Finding a chosen shear modulus among crystals of space group Imm2 that contain germanium

Using SevenNet with SevenNet-0, the shear modulus is calculated for one of 9 crystals of space group Imm2 that contain germanium after another, until one comes within 3.0 GPa of 61.9 GPa.

Earlier calculations already give the formation energy for every candidate, as listed here.

```
candidate     formation energy (eV/atom)
Mg2Zn2SiGeO8                       -2.16
TiRuGe2O8                          -1.79
Si4Ge3Sn3                           0.08
Si3Ge5Sn2                           0.03
VMo3Si4Ge4                         -0.34
SiGe                               -0.01
VW3Si7Ge                           -0.37
TaW3Si7Ge                          -0.36
Si4Ge5Pb                            0.10
```

The choice here is guided by earlier results for crystals of space group Imm2 that contain germanium, where a higher formation energy has mostly come with a lower shear modulus.

The first crystal calculated is VMo3Si4Ge4. Its shear modulus is 56.2 GPa. Since the result is below the target, a crystal with a lower formation energy comes next. VW3Si7Ge, at -0.37 eV/atom, gives 62.2 GPa. That is close enough to 61.9 GPa, which makes this the crystal the search was after.